This work finds, by PET-MAD-S 1.6+D3(BJ) calculations with UPET, the biaxial strain in its plane for which the mean nearest-neighbour distance of InSbTe2Se (single layer) equals 2.903 Å to within 0.003 Å. Runs are available at 0, +1.5, +3 and +6 % and at no intermediate values.

Starting from 0 %, the result is 2.890 Å.
Because stretching a crystal usually moves its atoms apart, a result that is too low points to +1.5 % as the next setting. This run gives 2.905 Å.
Agreement with the target of 2.903 Å is within the tolerance, which concludes the search after two runs.
Exactly 2.903 Å corresponds, by interpolation, to roughly +1.30 %.